Among 8 films with (110) faces, one with an electron affinity of 3.44 eV, within 0.09 eV, was sought by calculating candidates in sequence with GPAW 26.7.0 and PBEsol+D3(BJ). The crystal structures were relaxed beforehand with a different method, PBEsol. The band gap of each candidate is known from earlier calculations and is listed in the following table.

```
candidate        crystal structure                     film  band gap (eV)
Be3Te2Se(110)                    –  12 Å, Se at the surface            2.7
ZnS(110)               zinc blende                   17.0 Å            2.3
Be3Te2S(110)                     –   12 Å, S at the surface            2.2
Cd2As2O7(110)                    –   11 Å, O at the surface            1.9
InAs(110)              zinc blende                    4.3 Å            1.6
SnSeS(110)                       –    8 Å, S at the surface            0.7
Cd2As2SeO6(110)                  –  11 Å, Se at the surface            1.6
LiInSe2(110)                 I-42d                    4.2 Å            2.4
```

For films with (110) faces, earlier results indicate that the electron affinity is mostly smaller where the band gap is larger. I chose the candidates accordingly.

1. I began with SnSeS(110), which gave 5.14 eV.
2. To bring the value down, I chose InAs(110), whose band gap is larger at 1.6 eV. Its result was 3.46 eV.

That places the crystal within the tolerance, and the search among the candidates ended there.